Searching crystals of space group Amm2 for a target formation energy

Among 9 crystals of space group Amm2, we search for one with a formation energy of -0.470 eV/atom within 0.090 eV/atom. Candidates are computed one by one using PBE in Quantum ESPRESSO. As a starting point, the table below gives the mean nearest-neighbour distance of each candidate from earlier calculations.

| candidate | mean nearest-neighbour distance (Å) |
|---|---|
| Co5Ir | 2.49 |
| MgCd2CuO4 | 2.04 |
| ZrHf2TiO8 | 2.01 |
| Al4Sb3As | 2.60 |
| Co3Ni5B4 | 2.08 |
| MgNb2SnO8 | 1.93 |
| Nb2SiN | 2.28 |
| Ba2TiPbO6 | 2.14 |
| Al3CoCuRu | 2.52 |

The choice of candidates relies on a trend from earlier results for crystals of space group Amm2: a larger mean nearest-neighbour distance mostly goes with a higher formation energy.

We begin with MgNb2SnO8, obtaining -2.212 eV/atom.

Since the value is too low, Nb2SiN is tried next, having a larger mean nearest-neighbour distance of 2.28 Å. It yields -0.465 eV/atom.

The result matches the target of -0.470 eV/atom, so this crystal is the one sought.